# How the biaxial strain in the (010) plane controls the mean nearest-neighbour distance of Al8Cu3Ru (C222)

Using VASP and r2SCAN, we look for the biaxial strain in the (010) plane at which the calculated mean nearest-neighbour distance of Al8Cu3Ru (C222) equals 2.546 Å, allowing a deviation of 0.002 Å. Only 0, +1.2, +2.4 and +3.6 % are available as settings for the runs, and any answer must be chosen from among them.

The first calculation, at 0 %, yields 2.514 Å. Our current result is too low, and we know that stretching a crystal usually moves its atoms apart. This tells us which side of the range to search, and the next run, with +2.4 %, gives 2.536 Å. If we draw a straight line through the two most recent results, it meets the target near +3.5 %. We therefore run at +3.6 %, the closest setting we can use, and get 2.545 Å. That is close enough to the target of 2.546 Å, and the search stops after three runs.